### Matching a set effective hole mass within a group of crystals of space group P4/mmm that contain fluorine

Calculations with PBE in VASP search 10 crystals of space group P4/mmm that contain fluorine for an effective hole mass of 1.62 mₑ, within 0.07 mₑ. One candidate is calculated at a time.

The band gap of every candidate is known from earlier calculations. It is listed in the following table.

| candidate | band gap (eV) |
|---|---|
| Cs2HgPbF6 | 0.559 |
| CdPbF4 | 2.926 |
| SrMgF4 | 5.627 |
| CaCdF4 | 4.049 |
| CaPbF4 | 4.497 |
| Ag2ClF | 0.337 |
| Cs4RbBr2F3 | 4.021 |
| NaSnBr2F | 0.435 |
| ScH2F | 2.201 |
| Na2BrF | 4.468 |

Earlier results for crystals of space group P4/mmm that contain fluorine suggest a rule. A larger band gap mostly comes with a larger effective hole mass. Candidates were chosen with this in mind.

First, Ag2ClF is tried. It gives an effective hole mass of 0.68 mₑ. The value is too low. The search moves to a larger band gap. ScH2F, with 2.201 eV, gives 0.67 mₑ. For ScH2F, the value went the wrong way. So the band gap alone does not decide the result. The search goes on. Since the value falls short of the target, the next candidate should have a larger band gap. The calculation for Na2BrF, whose band gap is 4.468 eV, gives 1.60 mₑ. The crystal meets the condition. The search took three runs.